Calculations with LDA in CP2K are used to determine the strain along [100] under uniaxial stress at which the transverse strain of GaAlAs2 (P-4m2) equals −0.234 %, within 0.020 %. Calculations are available only at the following settings: -1, -0.5, +0.5 and +1 %.

Starting at −1 %, the calculation returns 0.238 %. It is known that a crystal that is stretched in one direction usually shrinks across it. As the value was too high, the search moved to −0.5 %, and the result was 0.119 %. From a straight line through the two latest runs, the target lies at about +0.98 %. The nearest setting available is +1 %. It gives −0.241 %. This is within the tolerance, and the search was stopped after three runs.